Among 12 crystals of space group R-3m, one with an elastic constant C33 of 211.3 GPa, within 10.0 GPa, is sought. The elastic constant C33 is obtained with PET-OMat-S in UPET, one candidate per run. Earlier calculations provide the volume per atom of all candidates. They are collected in the table below.

```
candidate   volume per atom (Å³)
BaSnS2                     29.50
FeNi2Pt                    12.53
Zr5CN4                     12.34
Mn2Fe3Co3                  11.45
K4CuAs2                    36.34
Zr2FeAu3                   18.05
ZrFe6Ge4                   13.55
Li2ZnAg4Pb                 18.02
ScBN2                       8.39
MnAl2Pt4Ir                 15.05
Pt4GeSe5                   19.07
NiW                        13.82
```

The candidates are crystals of space group R-3m. For such crystals of space group R-3m, earlier results link a larger volume per atom with a lower elastic constant C33 in most cases. The choice relies on this link.

The first candidate is Zr5CN4, with an elastic constant C33 of 381.7 GPa. The value exceeds the target, so the search moves to a larger volume per atom. Pt4GeSe5, at 19.07 Å³, gives 114.3 GPa. Joining the two most recent results by a straight line indicates a volume per atom of about 16.63 Å³. Among those left, Li2ZnAg4Pb (18.02 Å³) lies nearest and gives 94.5 GPa. The result for Li2ZnAg4Pb moved away from the target, against the rule of thumb, so volume per atom alone does not decide the outcome. The search continues. Since the value is below the target, a crystal with a smaller volume per atom is chosen next. This is FeNi2Pt (12.53 Å³), which gives 335.7 GPa. On a linear estimate, the target corresponds to a volume per atom of about 15.36 Å³. Among the candidates not yet tried, MnAl2Pt4Ir is closest with 15.05 Å³. Its result is 201.9 GPa. With this result the target of 211.3 GPa is met, and the search stops after five runs.